# Si3Ge2Sn (P3m1): choosing the strain along [1-100] under uniaxial stress to reach a target transverse strain

This section describes a search: at which strain along [1-100] under uniaxial stress does the transverse strain of Si3Ge2Sn (P3m1) come to 0.52 %, within 0.05 %? The calculations were done with PET-MAD-S 1.6, using UPET 0.3.1. Keep in mind that calculations can be run only at -2, -1, +1 and +2 %, so the answer has to be one of these settings.

At -1 %, the first calculation gives 0.25 %.

The result so far is too low, and a crystal that is stretched in one direction usually shrinks across it. On that basis the search continues with -2 %, which returns 0.50 %.

This meets the target of 0.52 % within the tolerance, so no further runs are needed.